Among 14 crystals that contain cadmium, the question is which has a minimum direct gap of 3.42 eV, within 0.20 eV. To answer it, candidates are calculated in turn with G0W0@PBE in VASP. The crystal structures were relaxed beforehand with PBEsol, a different method from the one used for the values here. For all candidates the mean atomic mass is known beforehand. The table below gives it.

```
candidate,structure,mean atomic mass (u)
CaCd2As2,P-3m1,82.95
MgCdS2,P-4m2,50.21
CdSnH2O4,Pm,37.14
Cd4Te2SeS,P3m1,101.98
CaCd2P2,P-3m1,65.37
CaZn2CdO4,Amm2,43.41
SrCd3F8,Pm-3m,48.07
CdAs2O6,P-31m,39.81
MgZnCdSe3,P3m1,73.17
ZnCdGe2O6,R3,41.90
CaCdF4,Cmmm,38.08
CdTiO3,Imma,41.65
MgZnCd2S4,P3m1,55.34
Cd2TeSe,R3m,107.85
```

Earlier data on crystals that contain cadmium show a tendency that helps here. Those with a higher mean atomic mass mostly have a smaller minimum direct gap, and the next candidate is chosen accordingly.

We begin with MgZnCd2S4. Its minimum direct gap comes out as 2.65 eV.

The value is too low. A lower mean atomic mass should help, so SrCd3F8 (48.07 u) is next. Its result is 6.19 eV.

A linear estimate through the last two results gives a mean atomic mass of about 53.76 u. Next is MgCdS2, with 50.21 u, the closest among the remaining candidates. The result is 3.34 eV.

With this result the search is complete, and this is the crystal that was looked for.